This exercise finds the share of N replaced by C giving ZrN (rock salt) a volume per atom of 12.375 Å³, within 0.050 Å³. All runs are MACE-MPA-0 calculations in MACE. Only the settings 0, 25, 50, 75 and 100 % are available for runs.

We start at 75 % and obtain 12.879 Å³. This is too high, and one run does not show which way to go. A second run at 100 % gives 13.221 Å³. The last step went the wrong way. The next run, on the other side at 50 %, gives 12.578 Å³. The linear estimate from the last two runs is about 34 %. We use the closest setting, 25 %, and get 12.378 Å³. This falls within the tolerance. The search is complete after four runs.